The question is which biaxial strain in the (001) plane gives Li2HfO3 (C2/m) a mean nearest-neighbour distance of 2.01 Å, within a tolerance of 0.01 Å. Each step is a calculation with PET-OMAD-S, carried out in UPET 0.3.1. Runs are available at 0, +1, +2 and +3 % and at no other settings.

The search begins at 0 %, where the result is 1.97 Å. It is known that stretching a crystal usually moves its atoms apart. Since the value found so far is too low, the search shifts accordingly to +2 %, where the result is 2.02 Å. That is within the tolerance, so the search ends there, after two runs. Judging by interpolation between the runs, exactly 2.01 Å lies at around +1.60 %.